Using VASP and r2SCAN, we sought the share of Sr replaced by Ba at which the volume per atom of Sr (fcc) comes to 56.64 Å³, with a tolerance of 0.50 Å³. No setting other than 0, 37.5, 50, 87.5 and 100 % can be run.

At 50 %, the starting value is 61.97 Å³.

Since the value is too high and one run leaves the direction open, we test 0 % and get 56.81 Å³. This lies close enough to the target of 56.64 Å³, and the search is complete after two runs.